We have 16 crystals that contain bismuth, and we want to find one with a maximum zone-centre phonon frequency without LO shift of 367 cm⁻¹, within 30 cm⁻¹. The maximum zone-centre phonon frequency without LO shift is calculated with MACE-MPA-0 in MACE, one candidate at a time. Before we start, it helps to look at the known mean atomic mass of each candidate, listed below.

| candidate | structure | mean atomic mass (u) |
|---|---|---|
| TaSn2BiO6 | R-3 | 72.33 |
| KLaNbBiO6 | F-43m | 57.59 |
| LaMgBiSb | P4/nmm | 123.49 |
| LuBi2 | Cmce | 197.64 |
| LaBi2 | Cmce | 185.62 |
| Ba4NaBi3O | I4/mcm | 135.03 |
| AgBi3 | Cu3Au type | 183.70 |
| LiPd4Bi2P | P4/mmm | 110.19 |
| CuBiO2 | P3m1 | 76.13 |
| LaBiTe3 | Cmcm | 146.14 |
| CuBiTe2 | Pnma | 131.93 |
| Na3Bi | Fm-3m | 69.49 |
| Zn4Bi2O | I4/mmm | 99.35 |
| KHf2BiO6 | P4/mmm | 70.11 |
| Cu3BiTe4 | I-42m | 113.75 |
| LaLuBiP | R3m | 138.46 |

Earlier results for crystals that contain bismuth show that those with a higher mean atomic mass mostly have a lower maximum zone-centre phonon frequency without LO shift. We can use this to guide our choice among the candidates. First we take KLaNbBiO6, for which the maximum zone-centre phonon frequency without LO shift is 798 cm⁻¹. To bring the value down, a crystal with a higher mean atomic mass is needed. Ba4NaBi3O, with a mean atomic mass of 135.03 u, gives 281 cm⁻¹. Joining the last two results with a straight line points to a mean atomic mass near 122.15 u. We choose LaMgBiSb, whose mean atomic mass of 123.49 u is closest, and get 217 cm⁻¹. The result for LaMgBiSb does not follow the rule of thumb and moves away from the target. So we should not rely on the mean atomic mass alone. The search continues. Since the value is too low, a crystal with a lower mean atomic mass is chosen next. This is LiPd4Bi2P, with 110.19 u, and it gives 283 cm⁻¹. A linear estimate from the last two results suggests a mean atomic mass of about 93.26 u. Among the crystals still left, Zn4Bi2O is nearest, at 99.35 u. Its result is 382 cm⁻¹. That is within the tolerance, which means we have found the crystal we wanted.